Here the target is a density of 6.464 g/cm³, within 0.400 g/cm³. There are 16 crystals of two elements to choose from. We work through them one at a time with BLYP in the unnamed code.

The table below gives the known mean atomic mass of each candidate.

```
candidate	structure	mean atomic mass (u)
InAs	zinc blende	94.9
MnO	rock salt	35.5
TiC	rock salt	29.9
LiPb	CsCl type	107.1
LaBi	rock salt	173.9
NaBi	P4/mmm	116.0
GeSe	rock salt	75.8
VIr	P4/mmm	121.6
MgSi	P4/mmm	26.2
HfC	rock salt	95.3
LaS	rock salt	85.5
KBr	CsCl type	59.5
CoO	rock salt	37.5
PbTe	rock salt	167.4
HgSe	zinc blende	139.8
KI	rock salt	83.0
```

We use a rule from earlier results for crystals of two elements. A higher mean atomic mass usually comes with a higher density. This guides the choice.

Our first choice is InAs. The calculation gives 5.001 g/cm³.

This is below the target. Next comes NaBi, whose mean atomic mass is higher: 116.0 u. It gives 6.298 g/cm³.

That is the crystal we wanted. It took two runs.